Looking through crystals of space group Pmmm for a given formation energy

We search 10 crystals of space group Pmmm for a formation energy of −0.7964 eV/atom, within 0.0800 eV/atom, calculating one candidate at a time with PBE in VASP. The table below collects the mean nearest-neighbour distance of each candidate, as earlier calculations give it.

| candidate | mean nearest-neighbour distance (Å) |
|---|---|
| ZrHf3C3O | 2.287 |
| Ba3SrBiSb | 3.592 |
| Al3GaAu2 | 2.697 |
| NbVSi2 | 2.554 |
| SrCoSO | 2.251 |
| HfGe3O8 | 1.931 |
| Ta2AlCu | 2.784 |
| CaCuTeO | 2.394 |
| Cd2Sn2TeSe3 | 2.949 |
| HfTiWMoO8 | 2.018 |

Earlier results for crystals of space group Pmmm show that those with a larger mean nearest-neighbour distance mostly have a higher formation energy. We use that to pick which candidate to try. Our first calculation, for HfGe3O8, gives a formation energy of −2.0297 eV/atom. That lands too low. We choose Al3GaAu2, which has a larger mean nearest-neighbour distance of 2.697 Å, and get −0.1202 eV/atom. If we draw a straight line through the last two points, the target sits near a mean nearest-neighbour distance of 2.426 Å. The closest remaining candidate is CaCuTeO, at 2.394 Å, and it gives −0.7173 eV/atom. This crystal fits −0.7964 eV/atom, and the search ends here after three runs.